Using r2SCAN in VASP 6.6.1, we calculate the maximum zone-centre phonon frequency without LO shift of 14 crystals of space group P-3m1 that contain oxygen one at a time until we find one that reaches 508.45 cm⁻¹ within 20.00 cm⁻¹.

The following table summarises the volume per atom for all candidates, as obtained in earlier calculations.

```
candidate,volume per atom (Å³)
Gd2SeO2,18.040
YScAl2O6,11.053
GaInAg2O4,13.384
La2SO2,19.801
GaInCu2O4,12.350
Ga2O3,10.623
LaYAl2O6,12.600
AlInCu2O4,11.788
BaSr2O3,18.536
AlGaAg2O4,11.513
Gd2O3,14.206
Sc2GaInO6,12.281
LuYAl2O6,11.413
Y2O3,13.541
```

Among crystals of space group P-3m1 that contain oxygen, a larger volume per atom has mostly gone together with a lower maximum zone-centre phonon frequency without LO shift in earlier results. We use this trend to decide which candidate to try next. The search opens with Gd2SeO2, whose calculated maximum zone-centre phonon frequency without LO shift is 439.85 cm⁻¹. Since the value is too low, the search turns to a smaller volume per atom, choosing Gd2O3 (14.206 Å³). It gives 474.72 cm⁻¹. To raise the result, a candidate with a smaller volume per atom is selected: Y2O3 (13.541 Å³), giving 503.23 cm⁻¹. Since this is within the tolerance of the target, this crystal is the one we were looking for.